Using LDA in ABINIT, I looked for the pressure at which the change in volume per atom of HfPbSO2 (P4/mmm) equals -2.3 % to within 0.3 %. Only the following settings could be computed: 3, 6, 9 and 12 GPa.

I began with 6 GPa, which gives -4.0 %. That is too low, and one run does not tell me which way to go, so I tried 12 GPa next. It gives -7.3 %. A straight line through the last two runs reaches the target at about 2.9 GPa. The nearest setting available is 3 GPa, and it gives -2.1 %. That is close enough to the target of -2.3 %, so the search ends after three runs.

Here is the full record of those runs, in the order they were made.

```
pressure (GPa),change in volume (%)
6,-4.0
12,-7.3
3,-2.1
```